This search finds the biaxial strain in the (0001) plane that brings the volume per atom of ZnCd2Te2Se (P3m1) to 30.388 Å³, with a tolerance of 0.040 Å³. All runs were done with PBEsol in Quantum ESPRESSO 7.5. Only the settings -0.75, 0, +0.75 and +1.5 % can be used here, so any value in between has to be judged from these runs.

At 0 %, the result is 30.144 Å³. The current value is too low, and stretching a crystal usually gives it more volume. This points to +1.5 % as the next setting. The run gives 30.666 Å³. From a linear estimate through the last two points, the target should be reached at roughly +0.70 %. Running at the nearest setting, +0.75 %, gives 30.398 Å³. This falls inside the tolerance, so no further runs are needed. In total the search took three runs.